Among 8 crystals of space group P2/c, we seek one whose band gap is 1.0 eV, to within 0.1 eV. Each candidate is calculated in turn with PBEsol, using Quantum ESPRESSO. The structures on which these results rest had been relaxed with PBE beforehand.

The mean atomic mass of each candidate is already known and is listed below.

```
candidate,mean atomic mass (u)
MgZnPbN2,65.0
NiWO4,51.1
ScTaO4,48.3
PtWO4,73.8
CaMgZnN2,31.6
ZnSeO4,34.7
SrMgZnN2,41.1
ScNbO4,33.6
```

Among crystals of space group P2/c, a higher mean atomic mass has mostly gone together with a smaller band gap in earlier results. We use this tendency to choose among the candidates. The first calculation, for NiWO4, yields a band gap of 0.3 eV. This is too low, so a crystal with a lower mean atomic mass is taken next: SrMgZnN2, with a mean atomic mass of 41.1 u. It gives 1.0 eV. This meets the requirement, and the search is complete after two runs.